For RhRu5 (C2/m), the mean nearest-neighbour distance depends on the biaxial strain in the (001) plane. The aim is a mean nearest-neighbour distance of 2.654 Å, within 0.001 Å. We calculate it with PBEsol in CP2K 2026.2. Only the settings 0, +0.8, +1.6 and +2.4 % can be computed. Values between them are not available.

We begin at 0 %. The result is 2.642 Å. So far the result is too low. It is known that stretching a crystal usually moves its atoms apart. The search therefore moves to +0.8 %. The value there is 2.648 Å. Drawing a straight line through the last two points, we expect the target near +1.60 %. The run at +1.6 %, the nearest setting, gives 2.653 Å. The target of 2.654 Å is thus met. The search required three runs.